**The strain along [001] under uniaxial stress at which ZrTi3O8 (P2) reaches a chosen uniaxial stress**

The task is to find the strain along [001] under uniaxial stress at which the uniaxial stress of ZrTi3O8 (P2) reaches 3.5 GPa, within 0.4 GPa. We answer it with MACE-MPA-0 calculations in MACE. Calculations are available only at -1.6, -0.8, +0.8 and +1.6 %, so the answer has to be chosen from among these settings.

The search opens with a run at -0.8 %, which gives -1.8 GPa. The result up to now is too low. It is known that more stretching needs more tensile stress, so the setting should be changed in that sense, and we therefore try +0.8 %, obtaining 1.8 GPa.

On a straight line through the last two points, the target lies at about +1.56 %. The closest setting we can use is +1.6 %, and there the result is 3.6 GPa. With this result inside the tolerance, the search is finished.